The aim was to identify the biaxial strain in the (111) plane at which MgS (rock salt) has a minimum direct gap of 6.358 eV, within 0.030 eV. To this end, TASK calculations were carried out with GPAW. The crystal structures had been relaxed beforehand with PBEsol. The available settings are restricted to 0, +0.75, +1.5 and +2.25 %.

The first calculation, performed at 0 %, yielded 6.539 eV. The first run sat at the edge of the available settings and exceeded the target. The search therefore moved inward to +1.5 %, where the result was 6.197 eV. A linear estimate from the previous two runs suggests +0.79 %. Accordingly, +0.75 % was chosen as the nearest available setting, yielding 6.369 eV. The deviation from the target of 6.358 eV is smaller than the tolerance, and the search was stopped at this point.

The runs described above are summarized below in chronological order.

| strain (%) | minimum direct gap (eV) |
|---|---|
| 0 | 6.539 |
| 1.5 | 6.197 |
| 0.75 | 6.369 |